At what biaxial strain in the (11-20) plane does AlInO3 (R3m) attain a volume per atom of 10.53 Å³, to within 0.02 Å³? Calculations with r2SCAN+rVV10 in VASP are used to answer this. Within this study, a crystal can be evaluated at -3, -2, -1 and 0 % only.

A first calculation is made at 0 % and returns 10.83 Å³. The result up to this point is too high. Given that stretching a crystal usually gives it more volume, the setting -1 % is examined next. It gives 10.72 Å³.

Drawing a straight line through the two most recent points, one expects the target at roughly -2.7 %. The run at -3 %, the nearest available setting, gives 10.52 Å³. This is within the tolerance around the target, and no further runs are needed. The search required three runs in total.